The task is to identify which of 13 crystals that contain antimony has a volume per atom of 28.9 Å³, within 0.6 Å³. The volume per atom is calculated with PBE+D3 in GPAW 26.7.0, one candidate at a time.

The following table gives the known mean atomic mass for every candidate.

| candidate | structure | mean atomic mass (u) |
|---|---|---|
| AlGa2InSb4 | Pm | 96.0 |
| Ga3Sb2As | Imm2 | 87.9 |
| Al2InSb3 | P3m1 | 89.0 |
| SbI3 | R-3 | 125.6 |
| Ga2SbP | P-4m2 | 73.0 |
| AlIn3Sb4 | P3m1 | 107.3 |
| Ga3InSb4 | P-43m | 101.4 |
| GaSb | wurtzite | 95.7 |
| GaInSb2 | P-4m2 | 107.0 |
| BiSb | wurtzite | 165.4 |
| InSb | zinc blende | 118.3 |
| Ga3Sb2P | Imm2 | 80.6 |
| GaInSbAs | P3m1 | 95.3 |

For crystals that contain antimony, earlier results indicate that the volume per atom is mostly larger where the mean atomic mass is higher. This trend is used to choose the next candidate. For AlIn3Sb4, the first candidate, the volume per atom comes out as 33.8 Å³. This is too high, so a crystal with a lower mean atomic mass is taken next. The choice is Ga3Sb2As, with a mean atomic mass of 87.9 u, and it gives 27.3 Å³. According to a linear estimate based on the last two results, the target corresponds to a mean atomic mass of about 92.7 u. GaInSbAs, at 95.3 u, is the closest candidate remaining and gives 29.0 Å³. It is thus the crystal that was sought, and the search ends here.